Here we search for the biaxial strain in the (0001) plane that brings the band gap of Si4SnC5 (P3m1) to 1.90 eV, to within 0.02 eV. Each trial is a calculation with GLLB-SC in GPAW 26.7.0. The structures used here were not relaxed with the same method but had been relaxed beforehand with PBEsol. Only -0.75, 0, +0.75 and +1.5 % are available as settings for the runs, and any answer must be chosen from among them.

Our first calculation, at 0 %, yields 1.80 eV.

This is too low, but from a single run we cannot yet tell which way to go, so we make a second run at +0.75 %. It gives 1.91 eV.

That result is close enough to the target, 1.90 eV, and the search ends after two runs.

Interpolating between the calculated points, we estimate that the value would be exactly 1.90 eV at roughly +0.682 %.